Screening crystals that contain oxygen for a given band gap

Which of 13 crystals that contain oxygen has a band gap of 4.149 eV, within 0.200 eV? The band gap is calculated with BLYP in Quantum ESPRESSO, one candidate at a time. Geometries come from a prior relaxation with HSE06.

Known for all candidates is the mean atomic mass, listed here:

\begin{tabular}{lrr}
\hline
candidate & structure & mean atomic mass (u) \\
\hline
CaSi2O5 & C2/c & 22.0 \\
LaBiO4 & C2/c & 68.6 \\
InGaZnO4 & R3m & 44.8 \\
WO3 & P4/nmm & 58.0 \\
LiInO2 & R-3m & 38.4 \\
NaLiCO3 & P6\_3/mmc & 15.0 \\
Cu2O & Pn-3m & 47.7 \\
Sr3SiO & Pnma & 61.4 \\
ZrO2 & P4\_2/nmc & 41.1 \\
Co2As2O7 & C2/m & 34.5 \\
Li2CO3 & P6\_3/mmc & 12.3 \\
Na2CO3 & P6\_3/mmc & 17.7 \\
CaPb2O5 & C2/c & 66.8 \\
\hline
\end{tabular}

For crystals that contain oxygen, earlier results show that the band gap is mostly smaller when the mean atomic mass is higher, so the next candidate is chosen with that in mind.

The search starts with Sr3SiO, which gives 0.368 eV. Too low, so the search moves to a lower mean atomic mass. Na2CO3, at 17.7 u, gives 3.280 eV. The result is too low. Next is Li2CO3, whose mean atomic mass is lower at 12.3 u, and it gives 4.163 eV. It is therefore the crystal that was sought, and no further candidates need checking.